A series of r2SCAN calculations in GPAW 26.7.0 was undertaken to establish the biaxial strain in the (0001) plane at which the mean nearest-neighbour distance of Al3AsP2 (P3m1) lies within 0.0010 Å of 2.3635 Å. Runs are possible at -2.4, -1.6, -0.8 and 0 % and at no other settings.

The initial run was made at 0 % and produced 2.3861 Å.

Because stretching a crystal usually moves its atoms apart, a value that is too high indicates which side of the range to pursue. The run at -1.6 % was chosen on that basis and yields 2.3737 Å.

On a straight-line estimate through the last two results, the target lies at about -2.92 %. The next run was therefore made at -2.4 %, the nearest possible setting, and gave 2.3637 Å.

This lies within the tolerance of the target, and the search is concluded after three runs.